# Finding the pressure at which SrHfAl2O6 (P4/mmm) reaches a target lattice parameter a

To find the pressure that gives SrHfAl2O6 (P4/mmm) a lattice parameter a of 3.6708 Å (within 0.0040 Å), I ran a series of PBEsol calculations in VASP 6.6.1. Of all the settings one might want, only 0, 5, 10 and 15 GPa can actually be computed.

Starting at 5 GPa, the calculation gives 3.6441 Å. The value so far is too low. Since pressure usually shortens the lattice parameters, the next setting to try is 0 GPa, which gives 3.6712 Å. That counts as a match for the target, and the search is finished after two runs.